## Finding the biaxial strain in its plane that gives ZrHfSe4 (single layer) a target maximum zone-centre phonon frequency without LO shift

The aim of this search is to find the biaxial strain in its plane at which the maximum zone-centre phonon frequency without LO shift of ZrHfSe4 (single layer) reaches 227.78 cm⁻¹, within 0.80 cm⁻¹. Each run is a PBE calculation in GPAW. The set of settings for which runs can be carried out is fixed to 0, +1, +2 and +3 %.

A first run is made at +3 %. It gives 222.97 cm⁻¹.

Because the first run was made at an extreme setting and came out too low, every remaining choice lies on one side of it. The workflow therefore moves to +2 %, and this run returns 228.28 cm⁻¹.

That is close enough to the target of 227.78 cm⁻¹, and the search stops after two runs.